A minimum direct gap of 1.72 eV, within 0.07 eV, is the target for a search among 10 crystals that contain sulfur. Each candidate is calculated in turn with r2SCAN in GPAW 26.7.0.

The table below lists the mean nearest-neighbour distance of each candidate, taken from earlier calculations.

| candidate | structure | mean nearest-neighbour distance (Å) |
|---|---|---|
| Ge2TeS | R-3m | 2.7914 |
| Ag3SI | R3 | 2.6444 |
| IrHS2 | R3m | 1.8321 |
| Zn3PbSe2S2 | Cmm2 | 2.4254 |
| Ga2CuAsS2 | I-4m2 | 2.3404 |
| Cu2S | Pn-3m | 2.1260 |
| Cd4Se3S | P-43m | 2.5936 |
| Pb5Se4S | Immm | 3.0465 |
| AlGaCu2S4 | P-3m1 | 2.2069 |
| ZnBeS2 | P-4m2 | 2.1852 |

A trend is known from earlier results for crystals that contain sulfur: a larger mean nearest-neighbour distance mostly goes with a smaller minimum direct gap. It is applied here to guide the choice. A value of 0.25 eV is calculated for the first candidate, Ge2TeS. As the last value lies below the target, AlGaCu2S4, with a smaller mean nearest-neighbour distance of 2.2069 Å, follows. It yields 1.31 eV. A linear estimate from the last two results places the target at a mean nearest-neighbour distance near 1.9808 Å. The closest remaining candidate is Cu2S, at 2.1260 Å, which yields 1.67 eV. The target of 1.72 eV is met, so this is the crystal that was looked for.